Selecting among crystals of two elements by maximum zone-centre phonon frequency without LO shift

This section looks for one among 9 crystals of two elements with a maximum zone-centre phonon frequency without LO shift of 148 cm⁻¹, within 30 cm⁻¹. Candidates are calculated one at a time with HSE06 in the unnamed plane-wave code.

For each candidate, the known mean atomic mass is listed below.

```
candidate  structure  mean atomic mass (u)
CdTe        wurtzite                120.00
ZnO2            Pa-3                 32.46
CoS        NiAs type                 45.50
MgZr3         I4/mmm                 74.49
SiC             P3m1                 20.05
NiS        NiAs type                 45.38
Mn2P          I4/mcm                 46.95
Ti2N          rutile                 36.58
VGa             Cmcm                 60.33
```

Among crystals of two elements, the mean atomic mass and the maximum zone-centre phonon frequency without LO shift mostly move in opposite directions. So a higher mean atomic mass points to a lower maximum zone-centre phonon frequency without LO shift. This guides the next choice.

MgZr3 is the first candidate. Its maximum zone-centre phonon frequency without LO shift is 264 cm⁻¹. This lies above the target. A crystal with a higher mean atomic mass is tried next: CdTe, at 120.00 u. The result is 141 cm⁻¹. That matches the target. No further crystal needs to be checked.